**Search for the share of Ca replaced by Sr that yields a target entropy at 298 K in Ca3BiN (Pm-3m)**

For Ca3BiN (Pm-3m), the share of Ca replaced by Sr yielding an entropy at 298 K of 37.49 J/(K·mol of atoms) to within 0.40 J/(K·mol of atoms) is sought. PBEsol calculations with VASP 6.6.1 are used for this purpose. Only the settings 0, 33.3, 66.7, 83.3 and 100 % were accessible to the calculations.

A value of 34.77 J/(K·mol of atoms) results from the initial calculation at 33.3 %. A value below the target is obtained, so a second point is required to establish the trend. At 0 %, 31.70 J/(K·mol of atoms) results.

From a straight line through the two most recent results, the target is expected at about 63 %. At 66.7 %, the nearest available setting, 37.64 J/(K·mol of atoms) is obtained. This result is within the tolerance, so the search was concluded.